At which biaxial strain in the (0001) plane does the in-plane stress of Si12GeSn (R3m) reach 1.247 GPa, within 0.300 GPa? PET-MAD-S 1.6 calculations in UPET answer this. No setting other than -1.5, -0.75, +0.75 and +1.5 % can be run.

A first calculation at +1.5 % yields 2.639 GPa. So far the result is too high, and more stretching needs more tensile stress. The search therefore moves to +0.75 % and obtains 1.367 GPa. That meets the target 1.247 GPa within the tolerance. Search complete after two runs.